## Which of the crystals that contain hydrogen has the wanted density

Here we look for a crystal among 12 crystals that contain hydrogen with a density of 9.51 g/cm³, within 0.30 g/cm³, calculating the density with PBE in the unnamed plane-wave code candidate by candidate.

The table below gives the known mean atomic mass for each candidate.

```
candidate,structure,mean atomic mass (u)
Ga2H,rutile,47
HgH3,Cu3Au type,51
Ti8H,Fm-3m,43
MgMoH4,P4/mmm,21
Hf2H5,P-3m1,52
HF,P4/mmm,10
BaMg3H4,P3m1,27
BiH2,P6/mmm,70
MoH3,P1,25
Ta2H3,P6/mmm,73
LaH,rock salt,70
H2Se,Cmcm,27
```

Among crystals that contain hydrogen, a higher mean atomic mass has mostly gone with a higher density in earlier results. That is a useful guide for picking the next candidate.

The first crystal calculated is H2Se. Its density is 1.80 g/cm³.

Since the result is below the target, a crystal with a higher mean atomic mass comes next. Ta2H3, at 73 u, gives 12.34 g/cm³.

That is too high, so the next candidate has a lower mean atomic mass: HgH3, with 51 u. It gives 9.39 g/cm³.

This crystal is within the tolerance, and the search is complete.